Among 12 crystals of space group P-3m1 that contain carbon, we look for a transverse speed of sound of 3.598 km/s within 0.060 km/s, computing each candidate with PET-MAD-S 1.6 in UPET.

For each candidate, the mean nearest-neighbour distance is known from earlier calculations. The table lists these values.

| candidate | mean nearest-neighbour distance (Å) |
|---|---|
| Nb4Al2CN | 2.3472 |
| Ti3Al2Mo3C4 | 2.2188 |
| Hf3TiAl2C2 | 2.3948 |
| Zr3Mo3C2N4 | 2.2574 |
| TaNb2C3 | 2.2363 |
| TaNbVC3 | 2.1721 |
| Al2W4CN | 2.3100 |
| Nb3Mo3C2N4 | 2.2039 |
| Nb4Ru2CN | 2.3233 |
| SrHfB2C2 | 2.0231 |
| HfNbAlC | 2.3798 |
| Hf6CN5 | 2.2633 |

Among crystals of space group P-3m1 that contain carbon, a larger mean nearest-neighbour distance has mostly gone together with a lower transverse speed of sound in earlier results, and the search makes use of this. For Nb4Ru2CN, the first candidate, we obtain a transverse speed of sound of 2.611 km/s. To raise the result, we pick TaNbVC3, whose mean nearest-neighbour distance is smaller at 2.1721 Å. The calculation gives 4.049 km/s. A straight line through the last two results puts the target at a mean nearest-neighbour distance of about 2.2195 Å. Among the remaining candidates Ti3Al2Mo3C4 comes nearest (2.2188 Å), and it gives 4.239 km/s. With Ti3Al2Mo3C4 we move away from the target despite its mean nearest-neighbour distance. We keep searching. Since the result is too high, we go to a larger mean nearest-neighbour distance: Al2W4CN, at 2.3100 Å, gives 2.858 km/s. The last two results define a line that meets the target at a mean nearest-neighbour distance of roughly 2.2611 Å. We choose Hf6CN5, with 2.2633 Å, and get 3.221 km/s. Too low. Next comes TaNb2C3, with a smaller mean nearest-neighbour distance of 2.2363 Å. We obtain 3.625 km/s. The value meets the target of 3.598 km/s within the tolerance, so this crystal is the one we want.